This section seeks the biaxial strain in the (0001) plane that brings the volume per atom of Ti3Pd3Si2Ge (P-62m) to 15.072 Å³ within 0.020 Å³, using a series of PET-OMat-S calculations in UPET. The set of settings at which calculations were possible is limited to -3.6, -2.4, -1.2 and 0 %.

A first run is made at 0 %, giving 15.363 Å³.

At this stage the result is too high. It is known that stretching a crystal usually gives it more volume, and the search therefore moves to −2.4 %. This setting gives 15.062 Å³.

This lies within the tolerance around the target of 15.072 Å³, and the search ends after two runs.

The runs, when interpolated, suggest that the value would equal 15.072 Å³ exactly at about −2.32 %.